Which of the crystals of space group P3m1 that contain tin has the desired density of states near the Fermi level

Which of 9 crystals of space group P3m1 that contain tin has a density of states near the Fermi level of 0.42 states/eV per atom, within 0.01 states/eV per atom? To answer this, revPBE calculations are run in GPAW on one candidate after another. Structural relaxation had been carried out with PBE before the properties were calculated.

The mean atomic mass of every candidate is already known and is listed in the following table.

```
candidate	mean atomic mass (u)
InCuSn	99.0
Si2GeSn	61.9
SiGe4Sn3	84.3
InAgSn	113.8
Si3GeSn2C4	44.2
InPdSn	113.3
Mo2GeSn	95.8
InAuSn	143.5
GeSnPb2	151.4
```

Among crystals of space group P3m1 that contain tin, earlier results show that those with a higher mean atomic mass mostly also have a higher density of states near the Fermi level. This trend guided the choice of candidates.

The search begins with Si2GeSn, for which the calculation gives 0.09 states/eV per atom.

As this is below the target, the next candidate is InAuSn, whose mean atomic mass of 143.5 u is higher. Its calculation yields 0.42 states/eV per atom.

This value meets the target within the tolerance, so this crystal is the one being looked for.